Using SevenNet with SevenNet-l3i5, we search for the pressure that gives ZrTa2NbN4 (Cmmm) a volume per atom of 11.053 Å³, accepting any result within 0.008 Å³ of this value. Only the settings 0, 1.5, 3 and 4.5 GPa are admissible in the runs, which means that the search proceeds over these values alone.

We begin at 0 GPa, where the calculation yields 11.160 Å³. As the current result is too high and pressure lowers the volume per atom, the search continues on the side this indicates, with 1.5 GPa. That run gives 11.105 Å³. From a straight line through the last two points, the target should lie at about 2.9 GPa. The closest setting that can be used is 3 GPa, which yields 11.053 Å³. The result therefore agrees with the target of 11.053 Å³ within the tolerance, and no further runs are needed.